To find which of 8 crystals that contain selenium reaches a minimum direct gap of 0.626 eV within 0.040 eV, the candidates are calculated one after another with GPAW at the LDA level. The structures had been optimised beforehand with r2SCAN, a different method from that of the present calculations.

Listed below is the known mean atomic mass of each candidate crystal.

```
candidate	structure	mean atomic mass (u)
Al4SeC2S	I-4	30
Al2Se2S	Cm	49
Cd2Pb6Se5S3	Pm	122
InTlSe2	I4/mcm	119
Zn3CdSe4	Pmm2	78
MgCd2Te2Se	P3m1	97
Sn2SeO3	R-3m	61
Pb8Se5S3	Pmm2	134
```

Since earlier results for crystals that contain selenium show that those with a higher mean atomic mass mostly have a smaller minimum direct gap, the mean atomic mass of each candidate offered a guide to where its minimum direct gap would lie.

Al4SeC2S is taken as the first candidate and yields 1.412 eV. Too high a result leads next to MgCd2Te2Se, whose mean atomic mass of 97 u is higher, and the calculation gives 0.638 eV. As this result meets the target within the tolerance, this crystal is the one being looked for, and the search was complete after two runs.